My aim was to find the pressure for which the basal-plane thermal expansion coefficient at 300 K of ZnS (wurtzite) comes to 1.94 ×10⁻⁶/K with an accuracy of 0.20 ×10⁻⁶/K. I did this with PBEsol in VASP 6.6.1. Only 0, 2.5, 5 and 10 GPa could be used as settings in my runs.

I started at 0 GPa and got 6.77 ×10⁻⁶/K.

Since I had started at one end of the range and the result was too high, I could only move in one direction. I chose 2.5 GPa next, and it gave 5.18 ×10⁻⁶/K.

Using the last two runs for a linear estimate, I expected the target at roughly 7.6 GPa. At 10 GPa, the closest setting I had, the result was 2.02 ×10⁻⁶/K.

Since this lies within the tolerance, I took it as the final result and stopped.